The goal was to find, among 13 crystals of space group P-6m2, a crystal with a formation energy of -0.52 eV/atom, give or take 0.10 eV/atom. Candidates were calculated one by one with SevenNet-l3i5+D3(BJ) in SevenNet.

Previous calculations supplied the starting point, namely the mean nearest-neighbour distance of each candidate, listed here.

```
candidate  mean nearest-neighbour distance (Å)
Sc2AlInO6                                2.003
Ga2SeS                                   2.408
In2SeS                                   2.592
SnSiO4                                   1.692
InAlN2                                   2.057
WMoS4                                    2.406
YSc2AlO6                                 2.022
ZrSiO4                                   1.712
GaInSeS                                  2.495
ScAlN2                                   2.034
YBe2N2Cl                                 1.996
Sc2AlGaO6                                1.943
KSrCO3F                                  1.837
```

For crystals of space group P-6m2, earlier results suggested that a larger mean nearest-neighbour distance usually meant a higher formation energy, so the search followed that lead. Sc2AlInO6 was calculated first. Its formation energy came to -2.88 eV/atom. Too low, and the search moved to a larger mean nearest-neighbour distance, choosing In2SeS (2.592 Å), which gave -0.54 eV/atom. With that result, the search had found its crystal after two runs.